Goal: a transverse speed of sound of 3.13 km/s (tolerance 0.08 km/s) among 12 crystals that contain oxygen. Method: SevenNet-0+D3(BJ) in SevenNet 0.13.0, one candidate per run. I list the candidates with their mean atomic mass, which was available before the search.

| candidate | mean atomic mass (u) |
|---|---|
| Ca4SbAsO (I4mm) | 53.28 |
| MgNb2O6 (P2/c) | 34.01 |
| LaZnPO (P4/nmm) | 62.82 |
| SrCaHf2O6 (P4/mmm) | 58.07 |
| LiBiO3 (R-3) | 52.78 |
| NaLi3Ta2Nb2O12 (Cm) | 39.18 |
| SiGe3N4O2 (P1) | 33.40 |
| In2SiGeO7 (Cm) | 40.21 |
| MgSc4ZnO8 (F-43m) | 28.39 |
| Hf2SiGeO8 (Imm2) | 48.81 |
| ScTaPb2O6 (Amm2) | 73.63 |
| LaNdO3 (P3m1) | 66.23 |

Earlier results for crystals that contain oxygen show that those with a higher mean atomic mass mostly have a lower transverse speed of sound. I use this to guide the choice.

I started with In2SiGeO7 and obtained 3.02 km/s.

Since the value falls short of the target, I took NaLi3Ta2Nb2O12, whose mean atomic mass is lower at 39.18 u. The result was 1.89 km/s.

Contrary to the rule of thumb, NaLi3Ta2Nb2O12 lies further from the target. The mean atomic mass is evidently not all that counts, and I went on with further candidates. To bring the value up, I picked MgSc4ZnO8, with a lower mean atomic mass (28.39 u), and got 3.96 km/s.

Linear estimate: mean atomic mass of about 32.72 u. Nearest remaining candidate: SiGe3N4O2, 33.40 u. Result: 3.78 km/s.

To bring the value down, I picked MgNb2O6, with a higher mean atomic mass (34.01 u), and got 3.09 km/s.

This is the crystal the search was meant to find, and no further candidates need checking.